Setting the Fermi velocity of TiS2 (CdI2 type): a search over biaxial strain in the (0001) plane

Target: a Fermi velocity of 3.234 ×10⁵ m/s for TiS2 (CdI2 type), within 0.020 ×10⁵ m/s. Variable: biaxial strain in the (0001) plane. Method: PBE+D3(BJ) in VASP 6.6.1. The available settings are limited to 0, +0.5, +1 and +1.5 %.

First run, at +1 %: 3.115 ×10⁵ m/s.
This is below the target. To find which way to go, a second run follows at +0.5 %. It gives 3.235 ×10⁵ m/s.
The target was 3.234 ×10⁵ m/s. This result is within tolerance, and the search stops here.
The interpolated setting for exactly 3.234 ×10⁵ m/s is about +0.504 %.